Here the goal is a minimum direct gap of 0.24 eV, to within 0.06 eV, among 14 crystals that contain tin. I did the calculations one by one with vdW-DF-cx in SIESTA.

For each candidate, the formation energy is known from earlier calculations and is shown below.

| candidate | structure | formation energy (eV/atom) |
|---|---|---|
| Ge2SnTe3 | Immm | -0.20 |
| GeSnSb4Te8 | C2/m | -0.16 |
| Si2GeSn | P-4m2 | 0.12 |
| SrCaSn2O6 | P4/mmm | -2.26 |
| GeSnSe2 | Cmc2_1 | -0.40 |
| GeSnO2 | P4mm | -1.28 |
| Sc2SnTe4 | I-4m2 | -0.88 |
| GeSnO2 | Cm | -1.29 |
| SiSn3O8 | R-3 | -1.81 |
| MgZn2Sn3O6 | P3m1 | -1.47 |
| ZnSnO2 | P2_1/m | -1.33 |
| ZnSn3O4 | P4mm | -1.40 |
| ZnAg2SnS4 | I-4 | -0.50 |
| PbSnS2 | P4mm | -0.54 |

Earlier results for crystals that contain tin suggest that the minimum direct gap is mostly smaller when the formation energy is higher. That guided my choice. I started with MgZn2Sn3O6, which gives 0.73 eV. This is too high, so a crystal with a higher formation energy is next: Sc2SnTe4, with -0.88 eV/atom. It gives 0.37 eV. Fitting a straight line to the last two results, the target should be at a formation energy of roughly -0.67 eV/atom. The closest remaining candidate is PbSnS2 (-0.54 eV/atom), which gives 0.60 eV. That result for PbSnS2 goes against the trend, so the formation energy alone doesn't decide it. I continued from this point. Since the value is too high, the next choice is Ge2SnTe3, whose formation energy is higher at -0.20 eV/atom. The result is 0.16 eV. That is too low. The next candidate has a lower formation energy. It is GeSnSe2, at -0.40 eV/atom, and it gives 0.28 eV. So this crystal is the answer, after five runs.